**Crystals of space group C2/m that contain sulfur: selection by density**

Which of 8 crystals of space group C2/m that contain sulfur has a density of 7.3 g/cm³, within 0.1 g/cm³? To answer this, the density is calculated for one candidate at a time with LDA in SIESTA 5.4.2.

Known values of the mean atomic mass for all candidates appear in the table below.

| candidate | mean atomic mass (u) |
|---|---|
| GaSbS3 | 57.53 |
| ZrSnS4 | 56.36 |
| HfSeS | 96.51 |
| NbMoS4 | 52.85 |
| ZrHf2S6 | 71.17 |
| HfSnS4 | 70.91 |
| TiSnS4 | 49.14 |
| W2Se3S | 106.11 |

Guided by earlier results for crystals of space group C2/m that contain sulfur, in which a higher mean atomic mass mostly came with a higher density, the search picks its candidates accordingly.

The first candidate is W2Se3S, with a calculated density of 9.2 g/cm³. A lower mean atomic mass is needed after this high result, and ZrHf2S6, at 71.17 u, is calculated next, giving 5.7 g/cm³. Since the result falls short of the target, the next candidate is HfSeS, with a higher mean atomic mass of 96.51 u. Its result is 7.3 g/cm³. Since its value falls within the tolerance, this crystal is the one sought.